### Crystals that contain gold screened by bulk modulus

The aim is to find, among 10 crystals that contain gold, one with a bulk modulus of 179 GPa, within 5 GPa. Candidates are calculated one after another with PBEsol in Quantum ESPRESSO 7.5. The formation energy of each candidate is known from earlier calculations:

```
candidate     structure  formation energy (eV/atom)
TiInAu     half-Heusler                      −0.315
Ta3Au             Pm-3n                      −0.070
CuAuSn           I4/mmm                      −0.124
Au7Pd             Fm-3m                      −0.042
Mg4AuRh3          Im-3m                      −0.478
HfInAu     half-Heusler                      −0.441
AuRh3        Cu3Au type                       0.194
KAu3Se2           P-3m1                      −0.341
Sc3Au2Pt          P-3m1                      −0.948
YAu2Sn          Heusler                      −0.724
```

Previous results for crystals that contain gold suggest a link: a higher formation energy mostly comes with a higher bulk modulus. The choice of candidates follows this. The search starts with Mg4AuRh3, which gives 122 GPa. That is too low, so the next candidate has a higher formation energy: CuAuSn, with −0.124 eV/atom. It gives 110 GPa. The rule of thumb fails for CuAuSn, whose result moved away from the target. The formation energy is only part of the picture. The search goes on. Since the value is too low, AuRh3 is chosen next for its higher formation energy, 0.194 eV/atom. It gives 256 GPa. A straight line through the last two results puts the target at a formation energy of about 0.026 eV/atom. Of the remaining candidates, Au7Pd comes nearest, with −0.042 eV/atom, and gives 182 GPa. This crystal is the one that was looked for, and the search ends after four runs.